**How the biaxial strain in the (100) plane controls the maximum zone-centre phonon frequency without LO shift of MgZn3O4 (Cm)**

The question here is at which biaxial strain in the (100) plane the maximum zone-centre phonon frequency without LO shift of MgZn3O4 (Cm) reaches 534 cm⁻¹, within 2 cm⁻¹, and we answer it with MACE-MPA-0 calculations in MACE. Now, runs can be done at -2.4, -1.2, 0, +1.2 and +2.4 %, but not at any other setting.

Our opening run at 0 % yields 510 cm⁻¹. That's below the target. Since one run can't tell us the direction, we add a run at +2.4 %, which gives 487 cm⁻¹.

The linear estimate from the last two runs is about −2.5 %. We take −2.4 %, as close as we can get, which gives 534 cm⁻¹. This lands close enough to 534 cm⁻¹, so we are done after three runs.